Which of these 11 crystals of space group R-3m comes to a shear modulus of 58.1 GPa within 3.0 GPa? Candidates are taken one at a time, with MEAM calculations in LAMMPS 22 Jul 2025. Earlier calculations give the following values of mean nearest-neighbour distance for the candidates.

```
candidate   mean nearest-neighbour distance (Å)
Co3Pd2                                    2.559
MnFeCo3Ni3                                2.509
CoCu3                                     2.535
AlPt                                      2.594
TiV                                       2.827
Mg                                        3.193
Li                                        3.108
Fe2CoNi2                                  2.500
Cu3Pt2                                    2.597
Fe5Ni                                     2.359
Ni4Pd                                     2.509
```

As a guide: in earlier results for crystals of space group R-3m, a larger mean nearest-neighbour distance usually came with a lower shear modulus. A first run on Fe2CoNi2 returns a shear modulus of 69.7 GPa. Since that is too high, Cu3Pt2 is run next for its larger mean nearest-neighbour distance (2.597 Å). It gives 55.5 GPa. This is the crystal we were looking for, so the search stops here.